### Finding the thickness of a film with (110) faces that gives ZrTiC2 (P4/mmm) a chosen density of states near the Fermi level

Using VASP with PBE, we search for the thickness of a film with (110) faces giving ZrTiC2 (P4/mmm) a density of states near the Fermi level of 0.21 states/eV per atom, within 0.01 states/eV per atom. The available settings are 6.8, 11.4, 15.9 and 20.5 Å, and runs are limited to these.

We start at 20.5 Å and obtain 0.14 states/eV per atom. Starting from an extreme setting left just one direction open once the first value proved too low. Next in line is 11.4 Å, which yields 0.21 states/eV per atom. This lies within the tolerance of the target, so the search ends after two runs.